## Share of In replaced by Al required for a target lattice parameter c in GaIn3P4 (Pm)

Search over share of In replaced by Al for GaIn3P4 (Pm). Goal: lattice parameter c 6.67 Å ± 0.02 Å. Each run uses SCAN in VASP 6.6.1. Runs are available only at 0, 33.3, 66.7 and 100 %.

The search begins at 33.3 %, with a result of 6.94 Å. Too high. With one run the direction is unknown, so a second run is made at 100 %: 6.67 Å. The target is 6.67 Å, and this result is within tolerance. The search ends after two runs.